Finding the biaxial strain in the (001) plane that gives InAg6Sn (P4/mmm) a chosen mean nearest-neighbour distance

For InAg6Sn (P4/mmm) we are looking for the biaxial strain in the (001) plane that gives a mean nearest-neighbour distance of 2.8666 Å, with a tolerance of 0.0060 Å. The calculations use r2SCAN in VASP 6.6.1. Keep in mind that runs are possible only at -4.5, -3, -1.5 and 0 %, and at no other setting.

A first run at 0 % gives 2.9453 Å. The result is too high. It helps to recall that stretching a crystal usually moves its atoms apart. Following that, we try -3 %, which gives 2.8649 Å. That is within the tolerance, and the search stops after two runs.